### Which biaxial strain in the (001) plane gives HfNiSi (half-Heusler) the minimum direct gap we want?

Calculations with PBE, run in Quantum ESPRESSO, are used here to find the biaxial strain in the (001) plane that brings the minimum direct gap of HfNiSi (half-Heusler) to 1.15 eV within 0.01 eV. The search is confined to -2.25, -1.5, -0.75 and 0 %, as these are the only settings at which runs can be made.

To begin with, a calculation at 0 % yields 1.19 eV. With the first run at a limit of the range and its value too high, the remaining candidates all lie on one side. Trying −1.5 % next gives 1.10 eV.

Going by a straight line through the last two runs, the target should be near −0.67 %. The nearest setting, −0.75 %, produces 1.14 eV. That meets the target within the tolerance, so no further runs are needed.